## Matching a wanted density of states near the Fermi level within crystals of space group Pmm2 that contain iridium

There are 8 candidates, all crystals of space group Pmm2 that contain iridium. The goal is a density of states near the Fermi level of 1.1 states/eV per atom, with a tolerance of 0.1 states/eV per atom. Calculations use PBE in ABINIT 10.8.3, one crystal at a time. The volume per atom of every candidate is known from earlier calculations. It is listed below.

| candidate | volume per atom (Å³) |
|---|---|
| PtIrRuW | 14.851 |
| IrRu3 | 13.948 |
| IrMo3 | 15.475 |
| NbPtIrW | 15.764 |
| PtIrWMo | 15.226 |
| Co3Ir | 11.945 |
| TaPtIrW | 15.791 |
| Ag2AuIr | 16.878 |

For crystals of space group Pmm2 that contain iridium, volume per atom and density of states near the Fermi level tend to move in opposite directions. Earlier results show a larger volume per atom mostly paired with a lower density of states near the Fermi level. This steers the choice.

Candidate one is IrRu3. Result: 0.9 states/eV per atom. Too low. Co3Ir, with a smaller volume per atom of 11.945 Å³, comes next. It yields 1.1 states/eV per atom. This crystal meets the target of 1.1 states/eV per atom. The search stops.